Which of the 8 crystals of space group C2/m that contain platinum has a density of states near the Fermi level of 1.21 states/eV per atom, to within 0.04 states/eV per atom? Calculations with PBEsol in the unnamed code answer this, taking one candidate at a time. The table lists the volume per atom of each candidate as obtained in earlier calculations.

```
candidate  volume per atom (Å³)
PtSnTe4                  27.302
CoPt2Rh                  13.743
FePt                     13.438
Pt4SiGe                  15.854
NiCu2Pt                  12.105
PdPt4                    14.917
Pt5Si3Ge2                16.066
CoNi2Pt                  11.753
```

Among crystals of space group C2/m that contain platinum, a larger volume per atom has in earlier results mostly gone with a lower density of states near the Fermi level. The choice of candidates follows this rule.

The first run, on NiCu2Pt, yields 0.63 states/eV per atom.

Since the value lies below the target, CoNi2Pt is chosen for its smaller volume per atom of 11.753 Å³. It yields 1.23 states/eV per atom.

The tolerance is met, and this crystal is the one looked for. The search took two runs.